Here the search runs over 14 films with (100) faces that contain oxygen. The aim is a minimum direct gap of 2.698 eV, within 0.100 eV, and each candidate is calculated separately with PBEsol in VASP. The table below lists the mean nearest-neighbour distance of each candidate, as known from earlier calculations.

| candidate | crystal structure | film | mean nearest-neighbour distance (Å) |
|---|---|---|---|
| TiSiO4(100) | Cmmm | 12.5 Å | 1.781 |
| La2Zn2BiSbO2(100) | – | 8 Å, Bi at the surface | 2.457 |
| SiO2(100) | rutile | 10.5 Å | 1.743 |
| In2O3(100) | Pbcn | 16.0 Å | 2.122 |
| YNbO4(100) | P2_1 | 10.2 Å | 1.987 |
| MgZn3Hg2O6(100) | C2 | 5.1 Å | 1.907 |
| TaNO(100) | C2/m | 18.6 Å | 1.932 |
| CdO(100) | P4_2/mnm | 12.2 Å | 2.131 |
| AlIn2Cu3O6(100) | C2/m | 21.1 Å | 1.878 |
| LaNbSi2O8(100) | I-4m2 | 6.9 Å | 1.732 |
| CaLi2SiO4(100) | I-42m | 5.0 Å | 1.778 |
| CdSeO4(100) | Pmn2_1 | 13.1 Å | 1.759 |
| BaSrHfTiO6(100) | I-4 | 11.4 Å | 2.056 |
| LaCuSeO(100) | P4/nmm | 4.0 Å | 2.327 |

Earlier results for films with (100) faces that contain oxygen show that those with a larger mean nearest-neighbour distance mostly have a smaller minimum direct gap. This guides the choice of the next candidate.

The search starts with In2O3(100). Its minimum direct gap is 0.920 eV.

This is too low, so the next candidate should have a smaller mean nearest-neighbour distance: TiSiO4(100), with a mean nearest-neighbour distance of 1.781 Å. It gives 1.208 eV.

To bring the value up, we move to a smaller mean nearest-neighbour distance and take LaNbSi2O8(100), at 1.732 Å. The calculation gives 2.696 eV.

Since the result is within the tolerance, the search has found its crystal.